My aim is a crystal among 12 crystals of space group C2/m with a minimum direct gap of 2.55 eV, give or take 0.20 eV. I run HSE06 calculations in VASP for one candidate after another. For the structures I used geometries previously relaxed with r2SCAN. The candidates are listed below with their known values of mean atomic mass.

```
candidate	mean atomic mass (u)
AlGa2Ag3O6	49
TiPt2SnS8	68
MgTiO3	24
Ta2O5	63
GaSbO4	43
HfPt2SnS8	79
ZrRuN2	55
Al3InO6	29
Sc4AlInN6	34
In4GeO8	51
Sn2Te5	125
Si3GeO8	24
```

To choose the next candidate, I relied on earlier results for crystals of space group C2/m: in these, a higher mean atomic mass mostly comes with a smaller minimum direct gap.

First I calculated Al3InO6, and the minimum direct gap is 5.12 eV.

Since the result is too high, I moved to TiPt2SnS8, whose mean atomic mass is higher at 68 u. The result is 1.48 eV.

A straight line through the last two results puts the target at a mean atomic mass of about 57 u. Of the remaining candidates, ZrRuN2 comes nearest (55 u), and it gives 1.68 eV.

Since the result is too low, I moved to GaSbO4, whose mean atomic mass is lower at 43 u. The result is 3.33 eV.

Drawing a straight line through the two latest results suggests a mean atomic mass of roughly 49 u. The closest remaining crystal is AlGa2Ag3O6, at 49 u, which yields 2.50 eV.

This meets the target: AlGa2Ag3O6 gives 2.50 eV, after five runs in total.